The task is to find, among 11 crystals of space group Cm, one with a band gap of 1.1 eV ± 0.1 eV. Candidates are calculated one after another with PBE+D3 in CP2K. Structural relaxation was not part of these runs. It had been done before, with PBEsol.

Known values of the mean atomic mass for the candidates are as follows.

```
candidate   mean atomic mass (u)
Al2GaIn3N6                  46.0
Al2GaInSb4                  90.7
Si5Ge2C3                    32.2
AlGaIn2P4                   56.3
Ga3AlN4                     36.5
AlGaO3                      28.9
BaSrCd4Si4                  78.7
AlGaS3                      38.6
AlGaIn2As4                  78.3
MgZn3CdO5                   41.3
AlGaSe3                     66.7
```

For crystals of space group Cm, earlier results suggest that the mean atomic mass and the band gap mostly move in opposite directions. Candidates with a higher mean atomic mass are therefore expected to have a smaller band gap.

1. Candidate 1 is Al2GaInSb4, giving 0.5 eV.
2. Because the last result falls short of the target, AlGaIn2As4 is taken next for its lower mean atomic mass of 78.3 u. Its result is 0.2 eV.
3. This runs against the rule of thumb: the result for AlGaIn2As4 lies further from the target. The mean atomic mass is therefore not the only thing that matters, and the search proceeds. Because the last result falls short of the target, AlGaIn2P4 is taken next for its lower mean atomic mass of 56.3 u. Its result is 1.1 eV.

This value satisfies the tolerance, and the search among the crystals stops with this one.